This part of the work searches over biaxial strain in the (0001) plane for ScGaAu (P6_3mc) until its strain normal to the plane matches 1.101 % to within 0.200 %, using PBE calculations in GPAW 26.7.0. We can carry out the calculations at -1.6, -0.8, +0.8 and +1.6 %, and at no other settings.

The first run, at +0.8 %, gives -1.047 %.

Our current value is too low, and a crystal that is stretched in a plane usually gets thinner across it. That tells us which side to search, so the next setting was -0.8 %, giving 1.000 %.

This is close enough to the target of 1.101 %, and we stop after two runs.